Sought here is the biaxial strain in the (001) plane that gives Co2NiPdGe4 (Pm) a volume per atom of 13.48 Å³ within 0.01 Å³. The values come from PBEsol in VASP 6.6.1. Sampling is restricted to -0.75, 0, +0.75 and +1.5 %, with nothing in between.

With 0 % as the starting point, the value is 13.57 Å³. So far the result is too high. Because stretching a crystal usually gives it more volume, the search turns to −0.75 %. The run there gives 13.48 Å³. The target of 13.48 Å³ is met within the tolerance, and the search is complete after two runs.